**Target density of Ga3Sb2As (I-4m2): search over the biaxial strain in the (001) plane**

This search seeks the biaxial strain in the (001) plane for which the density of Ga3Sb2As (I-4m2) equals 5.58 g/cm³ within 0.02 g/cm³. All runs are PBEsol calculations in VASP. Only the settings -3, -1.5, 0, +1.5 and +3 % are available for calculation.

Starting at +3 %, the result is 5.34 g/cm³.

The search has so far given a value that is too low. We used the fact that stretching a crystal usually lowers its density to choose the next setting. That setting is +1.5 %. The result is 5.42 g/cm³.

The last two runs, joined by a straight line, point to about -1.5 %. The closest available setting, -1.5 %, gives 5.59 g/cm³.

This run at -1.5 % gives 5.59 g/cm³, which meets the target of 5.58 g/cm³. The search took three runs.